Using PBEsol in CP2K 2026.2, we determine the share of S replaced by P at which YS (rock salt) attains a volume per atom of 22.115 Å³, to within 0.090 Å³. We compute this quantity only at 0, 25, 50, 75 and 100 %.

A first calculation at 50 % gives 21.228 Å³. This lies below the target, and one point cannot show how the value changes, so a second run follows at 100 %. It gives 22.113 Å³. The result meets the tolerance, and no further runs are needed.